We have 14 crystals of space group P4/nmm. We want one with a transverse speed of sound of 2.919 km/s, give or take 0.090 km/s. Each candidate is calculated separately with PET-OMat-S in UPET 0.3.1.

For each candidate, the volume per atom has been calculated before. These values are collected below.

```
candidate,volume per atom (Å³)
TaSeN,14.17
CoPdGe,13.86
RbLiSe,27.24
CaFeSbF,18.18
InBi,31.42
NbSiBi,19.93
KMnAs,23.96
CoRu,12.39
FeCoPtMo,13.45
ScInN2,12.30
ThInTe,30.07
LiBeP,13.00
NiPd,13.11
KLiSe,24.94
```

Earlier work on crystals of space group P4/nmm gives us a hint. If the volume per atom is larger, the transverse speed of sound is mostly lower. We follow this hint when choosing.

1. The search starts at KLiSe. There the transverse speed of sound is 2.331 km/s.
2. This result is too low. So we pick a crystal with a smaller volume per atom. We choose NbSiBi, whose volume per atom is 19.93 Å³. It gives 2.864 km/s.

This is the crystal we were looking for. The search stops here.